The question was at which biaxial strain in the (110) plane the in-plane stress of SrF2 (fluorite) reaches 0.9 GPa, to within 0.2 GPa. I've tried to answer it with PBEsol calculations in VASP. The set-up only allows runs at -1.5, -0.75, +0.75 and +1.5 %, so I can't check any intermediate values.

Starting at -0.75 %, I obtained -1.0 GPa.

So far the value had come out too low. As more stretching needs more tensile stress, the sensible next step was +0.75 %, and that run gave 0.9 GPa. That falls within the tolerance, so no further runs were needed.